Which of 11 crystals of three elements has a band gap of 4.95 eV, within 0.20 eV? The band gap is calculated with HSE06 in the unnamed plane-wave code, one candidate at a time. All calculations use crystal structures relaxed previously with PBEsol. For each candidate, the mean atomic mass is known in advance:

```
candidate	structure	mean atomic mass (u)
Ce3ZrO8	P4/mmm	53.3
Si3Ge3N8	P-6	29.6
Ga3AlN4	R-3m	36.5
AlCuO2	P6_3/mmc	30.6
PtRhMo6	Pm-3	109.2
MgCdSe2	P3m1	73.7
HfWO5	Pmn2_1	63.2
Ce3ZrO8	C2/c	53.3
SiGeO4	Pmmm	27.5
Ni3TeO6	R3	40.0
ErNbO4	I-4m2	54.0
```

For crystals of three elements, earlier results link the mean atomic mass to the band gap: where the mean atomic mass is higher, the band gap is mostly smaller. The choice of candidates follows this. First, Ga3AlN4 is calculated: 2.66 eV. The target lies above this value, so SiGeO4, at a lower mean atomic mass of 27.5 u, is calculated next: 5.07 eV. This is the crystal sought. The search took two runs.